For ZnPbS2 (R-3m), I need the biaxial strain in the (0001) plane that brings the density to 5.64 g/cm³, within 0.01 g/cm³. The runs use rev-vdW-DF2 in VASP 6.6.1. The available settings are -4.5, -3, -1.5 and 0 %, and nothing in between.

The first run, at 0 %, gives 5.49 g/cm³. So far the result is too low. I know that stretching a crystal usually lowers its density. That points to -1.5 %, and there I got 5.55 g/cm³. Right way, too small a step. I try -4.5 %, which gives 5.74 g/cm³. The last two points, joined by a straight line, put the target near -2.9 %. Closest available: -3 %. It gives 5.64 g/cm³. That is within the tolerance, so I stop here.

The table lists every run so far, in the order of execution.

```
strain (%)  density (g/cm³)
0                      5.49
-1.5                   5.55
-4.5                   5.74
-3                     5.64
```